## A search by band gap among crystals of three elements

We search 10 crystals of three elements for a band gap of 0.70 eV, within 0.09 eV. The calculations use LDA in PySCF 2.15.1. One candidate is done at a time. A relaxation with PBE preceded these calculations.

The mean atomic mass is known for all of them. It is listed below.

| candidate | structure | mean atomic mass (u) |
|---|---|---|
| GaIn3N4 | P6_3mc | 58.78 |
| InAlN2 | P3m1 | 42.45 |
| AlAgSe2 | I-42d | 73.20 |
| ZnCd3Se4 | P-43m | 89.81 |
| Li4SiO4 | Cmcm | 13.32 |
| Al2InN3 | Cmc2_1 | 35.13 |
| AlGa2As3 | P3m1 | 65.20 |
| In2SbAs | P-4m2 | 106.58 |
| Cd2HgTe3 | I-4m2 | 134.70 |
| Cr3Co3Bi2 | P-6m2 | 93.84 |

Earlier data on crystals of three elements help here. Those with a higher mean atomic mass tend to have a smaller band gap. So the mean atomic mass points to the next candidate.

Al2InN3 is calculated first. It gives 2.22 eV. Too high. Next comes a crystal with a higher mean atomic mass, AlAgSe2 (73.20 u). Result: 0.75 eV. The tolerance is met, so this is the crystal we wanted.